For MgB2 (P6/mmm), the aim is an elastic constant C11 of 435.93 GPa within 4.00 GPa. The share of Mg replaced by Sc is varied, and each setting is calculated with PBEsol in VASP. We were able to run the calculations at 0, 25, 75 and 100 %, and at no other settings.

We begin at 25 %, which yields 471.87 GPa. The first value is too high. A run at 75 % is needed to establish the direction, and it gives 491.68 GPa. The direction was wrong. Turning to the other side, a run at 0 % gives 437.47 GPa. This lies within the tolerance, which completes the search.

The complete set of runs, in order of execution, is given in the table that follows.

| share replaced (%) | C11 (GPa) |
|---|---|
| 25 | 471.87 |
| 75 | 491.68 |
| 0 | 437.47 |